# Reaching a set mean nearest-neighbour distance in ScAlInN3 (P3m1) by adjusting the strain along [1-100] under uniaxial stress

At which strain along [1-100] under uniaxial stress does the mean nearest-neighbour distance of ScAlInN3 (P3m1) come to 2.12 Å, within 0.01 Å? Calculations with LDA in VASP answer this. Results are available for -4.5, -3, -1.5 and 0 %, and nowhere in between.

The first run, at 0 %, gives 2.15 Å.

It is known that stretching a crystal usually moves its atoms apart. With the current value too high, the next setting is -1.5 %, and it gives 2.13 Å.

Since this lies within the tolerance of the target, no further runs are needed.